Which of 13 sheets that contain tellurium has an ionisation energy of 5.771 eV, within 0.040 eV? The ionisation energy is calculated for one candidate at a time with r2SCAN in VASP. All calculations start from geometries previously relaxed with PBE+D3(BJ). Earlier calculations provide the band gap for every candidate, as given in the following table.

```
candidate             form  band gap (eV)
PtTe2         single layer           0.81
MnBi2Te4          2 layers           0.77
WMoTeSe3          2 layers           1.00
Bi2Te2Se      single layer           1.20
Ga4TeSe3          2 layers           1.56
In2Te5            2 layers           1.12
CrGeTe3           2 layers           0.53
Sb2Te3        single layer           0.96
Bi2Sb4Te6Se3      2 layers           0.63
Bi2Te3        single layer           1.37
BiSb3Te6      single layer           1.03
Ga4Te2SeS     single layer           1.78
Sb4Te5Se          2 layers           0.52
```

In earlier results for sheets that contain tellurium, the band gap and the ionisation energy mostly rise together, so that a larger band gap tends to accompany a higher ionisation energy. This informs the choice of candidate.

For the first candidate, In2Te5, the ionisation energy comes out as 5.173 eV. Since the value falls short of the target, the next candidate has a larger band gap. This is Ga4Te2SeS (1.78 eV), which yields 5.771 eV. This candidate satisfies the target within the tolerance, which completes the search after two runs.